## Memo: pressure needed to reach a target lattice parameter c for RbAgI2 (P-3m1)

This memo reports a search for the pressure at which RbAgI2 (P-3m1) has a lattice parameter c of 7.9204 Å, to within 0.0100 Å. All runs use PBEsol in VASP 6.6.1. Runs are available only at 0, 1, 2, 3 and 4 GPa.

Starting at 4 GPa yields 7.8051 Å. The value so far is too low. Since pressure usually shortens the lattice parameters, the next run moves to 2 GPa, which gives 7.8848 Å.

On a linear estimate the target lies at about 1.1 GPa. Running at the nearest available setting, 1 GPa, yields 7.9398 Å. Since the results for 1 GPa and 2 GPa enclose the target of 7.9204 Å and both lie outside the tolerance, no available setting works. Of the two, 1 GPa is closer, giving 7.9398 Å. A straight line between them meets the target near 1.4 GPa.

Each run discussed so far appears in the following table, listed in the order it was made.

| pressure (GPa) | c (Å) |
|---|---|
| 4 | 7.8051 |
| 2 | 7.8848 |
| 1 | 7.9398 |